Worked example: choosing from crystals of space group Cmmm by formation energy

The task is to find, among 15 crystals of space group Cmmm, a crystal whose formation energy is -2.06 eV/atom within 0.10 eV/atom. Each candidate is calculated in turn with r2SCAN, using the unnamed code.

Earlier calculations have provided the volume per atom for every candidate. These are collected in the following table.

| candidate | volume per atom (Å³) |
|---|---|
| In3CoNi2 | 17.0 |
| Ta2SiGe | 16.1 |
| TiIrO4 | 10.6 |
| Zr2Sn3O10 | 12.4 |
| Ba2SrTi3O9 | 12.5 |
| Zr3HfN4 | 11.9 |
| InSbSe4 | 28.0 |
| TaW | 16.8 |
| Fe6Co5Ni | 11.4 |
| Sc4AlInN6 | 11.2 |
| Hg2SnPbS4 | 23.0 |
| Nb3Au | 17.7 |
| Zr4CN3 | 12.3 |
| Hf2TiN | 16.4 |
| W2SiGe | 14.9 |

We are guided by earlier results for crystals of space group Cmmm: within this group, a larger volume per atom mostly goes with a higher formation energy. The first candidate is Fe6Co5Ni, whose formation energy comes out at -0.18 eV/atom. Too high, so a smaller volume per atom is wanted. We take TiIrO4 (10.6 Å³), which yields -2.07 eV/atom. This crystal is therefore the one we wanted, found after two runs.